Identification of a crystal with a given minimum direct gap from among crystals of space group F-43m

Among 9 crystals of space group F-43m, one is sought whose minimum direct gap equals 1.569 eV within 0.100 eV. The candidates are calculated one after the other with WC in FLEUR. Before these calculations, the structures were relaxed with r2SCAN.

The table below lists the mean atomic mass of each candidate, which is already known.

| candidate | mean atomic mass (u) |
|---|---|
| SiGe5N8 | 36 |
| Mg4SiSnO8 | 27 |
| Hf5SiN8 | 74 |
| TiAl2Ru | 51 |
| MgSc4ZnO8 | 28 |
| BaNaTiNbO6 | 40 |
| Mg4HfSiO8 | 31 |
| KBaTiNbO6 | 41 |
| TiMnAlPt | 81 |

Among crystals of space group F-43m, the minimum direct gap has in earlier results mostly fallen as the mean atomic mass rises, and the search is guided accordingly.

1. For Mg4HfSiO8, the first candidate, the calculation gives 4.362 eV.
2. As the value exceeds the target, the next candidate should have a higher mean atomic mass. This is Hf5SiN8, at 74 u, which gives 1.051 eV.
3. Since the value is too low, a candidate with a lower mean atomic mass is chosen, namely KBaTiNbO6 (41 u). The calculation gives 1.613 eV.

This lies within the tolerance, and the crystal is accordingly the one sought.